**Searching among single layers for a chosen electron affinity**

This section searches 15 single layers for one with an electron affinity of 4.902 eV, to within 0.080 eV. Candidates are calculated one at a time with PBEsol in GPAW 26.7.0.

For each candidate, the band gap is already known from earlier calculations. These values are listed below.

<table>
<tr><th>candidate</th><th>band gap (eV)</th></tr>
<tr><td>MgI2</td><td>3.633</td></tr>
<tr><td>Pt2SnTe6</td><td>0.301</td></tr>
<tr><td>NiRuCl6</td><td>0.420</td></tr>
<tr><td>Zr3SeS5</td><td>0.882</td></tr>
<tr><td>Zr3HfSe6S2</td><td>0.356</td></tr>
<tr><td>ZrHf2SnS8</td><td>0.864</td></tr>
<tr><td>NiI2</td><td>0.149</td></tr>
<tr><td>Hf2PtSnS8</td><td>0.917</td></tr>
<tr><td>Sn3Se3S2O</td><td>1.132</td></tr>
<tr><td>AlPS4</td><td>2.047</td></tr>
<tr><td>PbPSe3</td><td>1.443</td></tr>
<tr><td>HfSnSeS3</td><td>0.000</td></tr>
<tr><td>ZrHfSnS6</td><td>1.011</td></tr>
<tr><td>CaCdCl4</td><td>4.118</td></tr>
<tr><td>Sc2Se3</td><td>1.260</td></tr>
</table>

Among single layers, earlier results show that those with a larger band gap mostly have a smaller electron affinity. This trend guided the choice of candidates.

For Hf2PtSnS8, the first candidate, the electron affinity is 5.351 eV. With the result too high, PbPSe3 is chosen next for its larger band gap of 1.443 eV. It gives 4.119 eV. The last two results define a straight line that reaches the target at a band gap of about 1.109 eV. Of the candidates not yet calculated, Sn3Se3S2O (1.132 eV) is closest, and its result is 4.993 eV. A straight line through the last two results puts the target at a band gap of about 1.164 eV. Of the remaining candidates, Sc2Se3 comes nearest, with 1.260 eV, and it gives 4.965 eV. The result agrees with the target of 4.902 eV within the tolerance, and the search among the crystals ends here.